For Hf3P2S3 (P-62m), we search for the biaxial strain in the (0001) plane that yields a mean nearest-neighbour distance of 2.537 Å within 0.004 Å, running PET-MAD-S 1.6 calculations in UPET. We restrict the runs to -4.5, -3, -1.5 and 0 %, and no intermediate settings are computed.

The search starts at 0 %, where the result is 2.561 Å. The value so far is too high. Since stretching a crystal usually moves its atoms apart, the search moves to −3 %, which gives 2.506 Å. A straight line through the last two runs reaches the target at about −1.3 %. The nearest available setting is −1.5 %, and it gives 2.535 Å. The value now falls within the tolerance, which ends the search after three runs.